For LaAlO3 (cubic perovskite), we look for the share of La replaced by Y that gives a density of 5.88 g/cm³ within 0.05 g/cm³. The density is calculated with MACE-MPA-0, using MACE 0.3.16. The available settings are 0, 25, 50, 75 and 100 %. Values between them cannot be run.

Starting at 0 %, the calculation gives 6.40 g/cm³. The result of the first run, made at the edge of the range of settings, was above the target. This leaves settings on one side only. Of these, 50 % is run next, with the result 5.87 g/cm³. The value is close enough to the target of 5.88 g/cm³, so no further run is needed. Interpolated between the runs, the setting that gives exactly 5.88 g/cm³ is about 49.1 %.